Finding the share of Si replaced by Sn at which La2AuPt3Si4 (Amm2) reaches a target Young's modulus

At which share of Si replaced by Sn does the Young's modulus of La2AuPt3Si4 (Amm2) come to 55.75 GPa, within 3.00 GPa? This was determined from PET-OMat-S calculations in UPET. Within this study, runs can be made at 0, 25, 75 and 100 % and at no other setting.

A first calculation at 100 % results in 45.09 GPa. 75 % was tried next, because the first run, made at the end of the range of settings, gave a value that was too low and left candidates on one side only. It gave 56.58 GPa. The result agrees with the target of 55.75 GPa within the tolerance, so the search stopped here.